## Search for a target density among crystals of space group Pm

The aim was to find which of 11 crystals of space group Pm has a density of 8.68 g/cm³, within 0.40 g/cm³. Candidates were calculated one after another using PET-OMat-S in UPET 0.3.1. The candidates and their known mean atomic mass are listed below.

```
candidate      mean atomic mass (u)
Co2Ag3PdSn2                    98.2
NiPd2PtSi3Ge                   77.9
Al2GaInP4                      45.3
Pt5RuSi5Ge                    107.5
Cu2Ag3PdSn2                    99.3
TaNbIr4Mo2Si4                 112.2
Ti2W2Si3Ge                     77.5
MnAl5Co2NiPt                   56.1
Ir4SiGe3                      126.9
Si13Ge3                        36.4
ZrTi6PtSi8                     49.9
```

The search is guided by a trend seen in earlier results for crystals of space group Pm. In these, a higher mean atomic mass is mostly accompanied by a higher density.

The first calculation, for ZrTi6PtSi8, gave 5.40 g/cm³. The value was too low. The next candidate, Ti2W2Si3Ge, has a higher mean atomic mass of 77.5 u, and it gave 8.40 g/cm³. It is therefore the crystal that was looked for. The search required two runs.